## Searching crystals that contain aluminium for a target density

Which of 12 crystals that contain aluminium has a density of 5.7 g/cm³, within 0.1 g/cm³? The density is calculated with PBE+D3(BJ) in CP2K 2026.2, one candidate at a time.

For every candidate the mean atomic mass is known in advance. It is given in the table below.

```
candidate   structure  mean atomic mass (u)
Al2GaSb3        I-4m2                    81
AlB7P2N6           Pm                    16
Al4Sb3As         Amm2                    69
Al2AsP         P4/mmm                    40
AlGa2AsN2       I-4m2                    45
AlIn2P3         I-4m2                    58
Al2Ga3As4P        R3m                    59
Al2SbP            R3m                    52
Al2SeS            R3m                    41
LaAl2Pb2        P-3m1                   121
Al2AsP           P3m1                    40
GaAlSb2          R-3m                    85
```

Earlier results for crystals that contain aluminium show that those with a higher mean atomic mass mostly have a higher density. This guides the choice of the next candidate.

For Al2SbP, the first candidate, the result is 3.5 g/cm³. Since the value lies below the target, we take GaAlSb2, whose mean atomic mass is higher at 85 u. Its result is 6.0 g/cm³. From the last two results, a straight line meets the target at a mean atomic mass of roughly 81 u. Among those left, Al2GaSb3 is nearest with 81 u, and its result is 4.6 g/cm³. The runs are finished, with no crystal reaching the target. The search rule and the results collected so far suggest a mean atomic mass between 81 u and 85 u. Among the candidates not yet tried, none falls between these two values. The best result came from GaAlSb2, at 6.0 g/cm³.